Finding the strain along [0001] under uniaxial stress at which CdHgSeS (R3m) reaches a target mean nearest-neighbour distance

Exercise: at which strain along [0001] under uniaxial stress does the mean nearest-neighbour distance of CdHgSeS (R3m) reach 2.568 Å, within 0.001 Å? Calculations with PBEsol in VASP answer this. The search is restricted to 0, +0.8, +1.6 and +2.4 %, since no other settings can be run.

The first run, at +0.8 %, gives 2.564 Å. The value is too low. We know that stretching a crystal usually moves its atoms apart, so +1.6 % is the setting to try, and it yields 2.568 Å. The result meets the target 2.568 Å within the tolerance, so no further run is needed.